Calculations with PBEsol in the unnamed plane-wave code were used to determine the pressure at which the minimum optical phonon frequency of YAl2Si2 (P-3m1) reaches 156 cm⁻¹, within 1 cm⁻¹. No settings other than 0, 2, 4, 6 and 8 GPa were considered in the calculations.

A first run is made at 8 GPa. It gives 168 cm⁻¹. The extreme setting used first gave too high a value. Consequently, only the settings on one side were left to be tried, and the run with 4 GPa followed, yielding 160 cm⁻¹. A straight line through the last two runs reaches the target at about 2.0 GPa. The nearest available setting is 2 GPa, which gives 156 cm⁻¹. This value lies within the tolerance, so the search was concluded after three runs.